### Locating the pressure at which CdS (zinc blende) attains a given volume per atom

The aim of this series is to determine at which pressure the volume per atom of CdS (zinc blende) reaches 23.86 Å³, within 0.04 Å³. Calculations with PBEsol in GPAW are used to answer this. The available settings are limited to 0, 0.5, 1 and 2 GPa, and calculations at intermediate values are not possible.

The initial run was made at 0 GPa and produced 24.60 Å³. Because pressure lowers the volume per atom, a value that is too high indicates which side of the range to pursue. The run at 1 GPa was chosen on that basis and yields 24.23 Å³. On a straight-line estimate through the last two results, the target lies at about 2.00 GPa. The next run was therefore made at 2 GPa, the nearest possible setting, and gave 23.88 Å³. The search is therefore complete, having required three runs in total.